## Finding the pressure that gives CdTe (zinc blende) a chosen band gap

For CdTe (zinc blende), we want the pressure that gives a band gap of 1.798 eV within 0.020 eV. Calculations with HSE06 in VASP 6.6.1 settle this. We took the structures as relaxed with PBEsol and did not relax them again. Runs are possible only at the following settings: 0, 2, 4 and 8 GPa.

The first run, at 0 GPa, gives 1.589 eV. An extreme setting was used first, and the result was too low. The remaining candidates all lie on one side of it. Next is 4 GPa, with a result of 1.847 eV.

The target lies between the results at 0 GPa and 4 GPa, so we try 2 GPa, which lies between them. It gives 1.729 eV. The search stops without a setting that hits 1.798 eV within the tolerance. The results for the neighbouring settings 2 GPa and 4 GPa bracket the target, and 4 GPa is the closer of the two, at 1.847 eV. A linear estimate places the target at roughly 3.2 GPa.